# Search over share of As replaced by Bi for a specified longitudinal speed of sound of LiMgAs (half-Heusler)

At what share of As replaced by Bi does LiMgAs (half-Heusler) have a longitudinal speed of sound of 3.35 km/s, within 0.10 km/s? This is determined by calculation, using PET-OMAD-S in UPET 0.3.1. Calculations can only be run at the following settings: 0, 25, 50, 75 and 100 %.

Starting at 25 %, the value obtained is 4.73 km/s. That is too high. To establish the direction, a second run at 50 % was made, giving 4.16 km/s. On a linear estimate the target lies at roughly 86 %, so the next run was at 75 %. It gives 3.75 km/s. Drawing a straight line through the two most recent results puts the target near 99 %. At 100 %, the closest available setting, the result is 3.36 km/s. This is within tolerance of the target, so the search ends after four runs.